## Matching a wanted maximum zone-centre vibration frequency for V (bcc) by adjusting the share of V replaced by Nb

For V (bcc), which share of V replaced by Nb brings the maximum zone-centre vibration frequency to 248.48 cm⁻¹, within 3.00 cm⁻¹? Each trial is a PET-OMAD-S calculation in UPET. The available settings are 0, 25, 50, 75 and 100 %. There are no runs at any other setting.

The first run is at 25 % and gives 262.85 cm⁻¹.

Too high, and one run alone gives no direction. At 0 % the result is 269.41 cm⁻¹.

A straight line through the last two runs reaches the target at about 80 %. The nearest available setting is 75 %, which gives 233.99 cm⁻¹.

On a straight line through the last two results, the target sits at about 44 %. At 50 %, the nearest setting, we get 250.23 cm⁻¹.

That is close enough to 248.48 cm⁻¹, within the tolerance, so the search ends after four runs.